The target was a film height of 6.48 Å for Bi2S3 (single layer), within 0.01 Å, reached by varying the strain along a shortest lattice vector under uniaxial stress. The calculations used PBE in GPAW. Runs were possible only at 0, +1.5, +3 and +6 %.

Run 1 was made at +1.5 % and gave 6.60 Å. One run above the target left the direction open, so the next was made at +6 %. It gave 6.48 Å. That met the target of 6.48 Å within the tolerance, which closed the search.